The biaxial strain in the (001) plane is sought at which the density of Ti4Nb2C3N3 (Pm) comes to 6.070 g/cm³ (tolerance 0.010 g/cm³). Method: r2SCAN in VASP. Runs can be made at -0.8, 0, +0.8 and +1.6 % only.

At 0 %: 6.140 g/cm³. The current value is too high. As stretching a crystal usually lowers its density, +1.6 % is the setting to try next. It gives 6.012 g/cm³.

A straight line through the last two runs reaches the target near +0.87 %. The nearest available setting, +0.8 %, gives 6.075 g/cm³. This matches 6.070 g/cm³ within the tolerance. The search ends after three runs.